Finding the biaxial strain in the (001) plane that gives ZnSe (zinc blende) the wanted strain normal to the plane

We want the biaxial strain in the (001) plane that brings the strain normal to the plane of ZnSe (zinc blende) to −0.80 %, allowing 0.20 % either way. Calculations with PET-MAD-S 1.6 in UPET settle this. Calculations are only available at the following settings: -1.5, -0.75, +0.75 and +1.5 %.

The starting point is −1.5 %, with a result of 1.68 %. So far the result is too high. We know that a crystal that is stretched in a plane usually gets thinner across it, and that points the search toward +0.75 %. The run with +0.75 % gave −0.79 %. That falls within the tolerance, which finishes the search after two runs.